The task is to find the share of Ti replaced by Hf that gives Ti2N (rutile) a lattice parameter c of 3.0678 Å, to within 0.0030 Å. The lattice parameter c is calculated with HSE06 in the unnamed code. Calculations can be run only at the settings 0, 6.25, 12.5 and 25 %.

At 0 %, the calculation yields 3.0012 Å. The opening run sat at one end of the range of settings. Its value is too low. This leaves only the settings on one side. The search continues with 12.5 %, which yields 3.0361 Å. A linear estimate from the last two runs puts the target near 23.9 %. We run at 25 %, the closest available setting, and obtain 3.0686 Å. This value is close enough to the target of 3.0678 Å. No further run is needed.

The runs discussed so far are summarised in the table below, in the sequence in which they were performed.

| share replaced (%) | c (Å) |
|---|---|
| 0 | 3.0012 |
| 12.5 | 3.0361 |
| 25 | 3.0686 |